Searching crystals that contain molybdenum for a chosen density of states at the Fermi level

We searched 13 crystals that contain molybdenum for one with a density of states at the Fermi level of 0.330 states/eV per atom, within 0.060 states/eV per atom, computing the density of states at the Fermi level of each candidate in turn with PBEsol in FLEUR. We took structures that had already been relaxed with PBE.

The table gives the known mean atomic mass of every candidate.

| candidate | structure | mean atomic mass (u) |
|---|---|---|
| TiMo | R-3m | 72 |
| TiNbMo2 | Heusler | 83 |
| TiMo | Cmmm | 72 |
| NbNiMo2 | Heusler | 86 |
| WMoO4 | Cmmm | 57 |
| TaV2MoCN3 | P3m1 | 54 |
| IrMoO6 | P4/mmm | 48 |
| NbAlMo2 | Heusler | 78 |
| MoSiGe | I4mm | 66 |
| NbMo | Cmmm | 94 |
| MoN | WC type | 55 |
| TaMo | Cmmm | 138 |
| TiMo | CsCl type | 72 |

In earlier results for crystals that contain molybdenum, the density of states at the Fermi level was mostly higher where the mean atomic mass was higher. The search uses this as a guide.

1. Starting with MoN, we obtain 0.542 states/eV per atom.
2. The result exceeds the target, so the next choice was IrMoO6, with its lower mean atomic mass of 48 u. It gives 0.361 states/eV per atom.

With this the target of 0.330 states/eV per atom is met within the tolerance, and this crystal is the answer.